**On the share of Si replaced by Ge at which SiO2 (P6_3/mmc) attains a set mean nearest-neighbour distance**

The search concerns SiO2 (P6_3/mmc): which share of Si replaced by Ge gives a mean nearest-neighbour distance of 1.6252 Å, within 0.0030 Å? It is carried out with PBE in GPAW. Only the settings 0, 25, 50, 75 and 100 % can be used for runs.

The search begins at 75 %, which gives 1.6931 Å. This lies above the target. For a second point, the run at 50 % gives 1.6450 Å. The last change moved toward the target without reaching it. At 25 %, further along, 1.6329 Å is obtained. The last two runs, joined by a straight line, point to about 9 %. At 0 %, the nearest available, 1.6243 Å is obtained. The target of 1.6252 Å is met within the tolerance. The search is complete after four runs.